The question here concerns Li2S (antifluorite): what pressure brings its band gap to 4.31 eV, give or take 0.01 eV? Calculations with HSE06, carried out in Quantum ESPRESSO 7.5, provide the answer. The structures used here were not relaxed with the same method but had been relaxed beforehand with PBEsol. The calculations, however, can only be carried out at 0, 3, 6 and 12 GPa, and at no other settings.

A first calculation at 0 GPa returns 4.34 eV. With the first setting at the end of the range giving a value that is too high, there is only one direction left in which to look. The search therefore continues with 3 GPa, which yields 4.31 eV. The result is close enough to the target value of 4.31 eV to fall within the tolerance, and the search is complete after two runs.